To find the share of Al replaced by Ga for which the lattice parameter c of Al4CO4 (Cmc2_1) equals 9.25 Å within 0.01 Å, we run a series of PBEsol calculations in VASP 6.6.1. We can run calculations at 0, 37.5, 50, 87.5 and 100 %, and at no other settings.

We start at 100 %, which gives 9.36 Å.

Next came 50 %, which gave 9.25 Å. It was chosen because the first run, made at the outermost setting, had produced a value that was too high, leaving only the settings on one side.

With the result inside the tolerance around the target of 9.25 Å, the search is complete.